# Finding the share of Ge replaced by Li that gives Ge (P6_3/mmc) a chosen lattice parameter c

We want to find the share of Ge replaced by Li at which Ge (P6_3/mmc) has a lattice parameter c of 14.786 Å, give or take 0.080 Å. To do so, we run calculations with PBEsol in GPAW. The calculations can only be carried out at a fixed set of settings, namely 0, 1.39, 3.12 and 12.5 %.

The search opens at 3.12 %, with a result of 13.265 Å. The value is below the target, but from one run we cannot yet tell which way the setting should change. A second run at 1.39 % gives 13.212 Å.

The result went in the wrong direction, so the search switches to the other side, at 12.5 %, which gives 14.773 Å. The value now falls within the accepted range around the target, so the search is complete after three runs.